Which of 11 crystals that contain gallium has an effective electron mass of 0.13 mₑ, within 0.01 mₑ? To answer this, we calculated the effective electron mass of the candidates one at a time, with GLLB-SC in GPAW 26.7.0. All calculations start from structures that had previously been relaxed with PBE. As a starting point, the minimum direct gap of each candidate, obtained in earlier calculations, is given in the table below.

| candidate | structure | minimum direct gap (eV) |
|---|---|---|
| GaInO3 | R3c | 3.379 |
| ScGaIn2N4 | P3m1 | 1.707 |
| GaInN2 | P3m1 | 0.854 |
| Ga2CdSe4 | I-4 | 2.375 |
| Ga2O3 | C2/m | 4.194 |
| ScAlGa2O6 | Cm | 5.086 |
| AlGaInP3 | P3m1 | 1.818 |
| Al2GaAs3 | P3m1 | 1.679 |
| Al2GaP3 | P3m1 | 3.189 |
| Al2GaSb3 | P3m1 | 0.801 |
| AlGa7N8 | Cm | 3.294 |

Since earlier work on crystals that contain gallium found that a larger minimum direct gap usually accompanies a larger effective electron mass, the candidates were chosen with this in mind. A first calculation, for Al2GaP3, yielded an effective electron mass of 0.36 mₑ. That was higher than wanted, so the search continued with Al2GaSb3, which has a smaller minimum direct gap at 0.801 eV. Its result was 0.06 mₑ. From a linear estimate based on the last two results we expected the target near a minimum direct gap of 1.358 eV, so we took Al2GaAs3, the closest remaining candidate at 1.679 eV, and obtained 0.09 mₑ. This is too low, so we turned next to a crystal with a larger minimum direct gap, namely Ga2CdSe4, whose minimum direct gap is 2.375 eV. It gave 0.16 mₑ. Following a straight line through the previous two results, we looked for a minimum direct gap near 2.077 eV. The best match left was AlGaInP3, with 1.818 eV, and it gave 0.14 mₑ. The search therefore stopped with this crystal as the one being looked for.